# Screening of crystals of three elements for a given Young's modulus

This search aims to identify, among 16 crystals of three elements, one whose Young's modulus equals 91.19 GPa within 6.00 GPa. The Young's modulus of each candidate is computed individually with PET-MAD-S 1.6 in UPET 0.3.1. Earlier calculations provide the mean nearest-neighbour distance for every candidate. These values are given in the following table.

```
candidate,structure,mean nearest-neighbour distance (Å)
Ti3AlGe,Pm-3m,2.5232
Cd2TeSe,P-4m2,2.7202
GeSnO4,I4_1/a,1.8274
CdCuAg,Imma,2.6804
GeSn2Pb,R3m,2.7360
TaNb4N5,I4/m,2.1592
GaAs2N3,Pm,1.8919
ZrTaV4,F-43m,2.6996
Mg2AlPd,F-43m,2.7759
NbSF2,P4/mmm,2.1163
Ga3As2P,P3m1,2.4063
Ba3SrSi8,R32,2.7342
ZrTi7S8,P-6m2,2.4935
Si3Ge5Pb2,C2,2.4735
Mg3Se2S,Cmc2_1,2.4960
GaIn2Bi3,Imm2,2.8062
```

Earlier results show a trend for crystals of three elements: those with a larger mean nearest-neighbour distance mostly have a lower Young's modulus. Candidates are chosen with this in mind.

1. For GaIn2Bi3, the first candidate, the result is 48.52 GPa.
2. This is below the target, so a crystal with a smaller mean nearest-neighbour distance is taken next. The choice is Ti3AlGe, whose mean nearest-neighbour distance is 2.5232 Å, and it gives 78.41 GPa.
3. From the last two results, a straight line gives a mean nearest-neighbour distance of about 2.4022 Å as the estimate for the target. The candidate closest to it among those remaining is Ga3As2P (2.4063 Å), for which the calculation gives 106.55 GPa.
4. The straight line defined by the two most recent results reaches the target at a mean nearest-neighbour distance near 2.4701 Å. Accordingly, Si3Ge5Pb2 is calculated next, its mean nearest-neighbour distance of 2.4735 Å being the closest among those left. The result is 88.84 GPa.

The target is met by Si3Ge5Pb2, with 88.84 GPa, after four runs.